Which biaxial strain in the (0001) plane yields an in-plane stress of -2.353 GPa (within 0.200 GPa) for SnSe2 (CdI2 type)? We answer with PBE+D3(BJ) calculations in VASP. Runs are possible at -2, -1, +1 and +2 %, and at no other setting.

We begin with -1 %. The result is -1.171 GPa. The current result is too high. We use the fact that more stretching needs more tensile stress and choose -2 % as the next setting. This run gives -2.472 GPa. This matches the target -2.353 GPa within the tolerance, so no further run is needed. The search uses two runs.